**On the share of Ni replaced by Rh required for a chosen lattice parameter c in AlNi2Cu (Pmm2)**

For AlNi2Cu (Pmm2), we seek the share of Ni replaced by Rh that yields a lattice parameter c of 5.02 Å to within 0.01 Å, by means of PBEsol calculations in VASP. The search is restricted to the discrete settings 0, 25, 50, 75 and 100 %.

An initial run at 50 % yields 5.14 Å. The value is too high. Since one run alone does not show which way to proceed, a further run is made at 100 %, which yields 5.27 Å. A linear estimate from the two latest runs gives approximately 4 %. Running at the nearest available setting, 0 %, yields 5.03 Å. The target is reproduced within the tolerance, and the search terminates at this point.